**Screening films that contain tellurium for a specified ionisation energy**

Sought: one of 12 films that contain tellurium with an ionisation energy of 4.8 eV, within 0.1 eV. Candidates are calculated one at a time with LDA in GPAW. The structures used here were relaxed with r2SCAN in advance. The band gap of each candidate, known from earlier calculations, is listed below.

```
candidate          crystal structure    film  band gap (eV)
Zn2TeSe(11-20)                  P3m1   4.2 Å          2.861
Ga2Te5(100)                     I4/m   7.9 Å          1.226
MgZn2Te3(11-20)                 P3m1   8.7 Å          1.867
SnPbTeS(100)                    Pmmn   8.7 Å          0.459
MgPbTeSe(11-20)                  R3m   4.3 Å          1.811
PbTe(11-20)                NiAs type  13.5 Å          0.511
MgCd2Te2Se(11-20)               P3m1   4.5 Å          2.183
CdPbTeS(11-20)                   R3m   8.4 Å          1.088
Cs2TeI6(111)                   Fm-3m  20.1 Å          1.315
Pb4Te2SeS(010)                  C2/m   4.4 Å          1.364
GeSn2Te2Se(11-20)               P3m1   4.3 Å          0.913
ZnCdTe2(11-20)                  P3m1   6.6 Å          1.798
```

Within films that contain tellurium, earlier results show band gap and ionisation energy mostly rising together, a larger band gap with a higher ionisation energy. This guides the search.

The search starts with Zn2TeSe(11-20), which gives 6.0 eV. Too high. Next is a crystal with a smaller band gap: Cs2TeI6(111), at 1.315 eV. It gives 5.9 eV. The value lies above the target, so SnPbTeS(100) is chosen for its smaller band gap, 0.459 eV. It yields 4.5 eV. Drawing a straight line through the two most recent results points to a band gap of roughly 0.642 eV. Among the candidates left, PbTe(11-20) lies closest, at 0.511 eV, and its calculation returned 4.5 eV. The value lies below the target, so GeSn2Te2Se(11-20) is chosen for its larger band gap, 0.913 eV. It yields 4.8 eV. The result is within the tolerance. This crystal is the one sought, found after five runs.